Finding the biaxial strain in the (001) plane that gives K2SnBr6 (Fm-3m) a chosen density

The aim is to find the biaxial strain in the (001) plane that gives K2SnBr6 (Fm-3m) a density of 3.53 g/cm³, to within 0.01 g/cm³. Runs with SevenNet-0 in SevenNet settle the question. Runs are available only at the following settings: -1.6, -0.8, 0, +0.8 and +1.6 %.

The first run, at 0 %, gives 3.55 g/cm³. So far the result is too high. It is known that stretching a crystal usually lowers its density, which points the search toward +0.8 %. That run gives 3.53 g/cm³. With 3.53 g/cm³ at +0.8 %, the target of 3.53 g/cm³ is met, after two runs in total.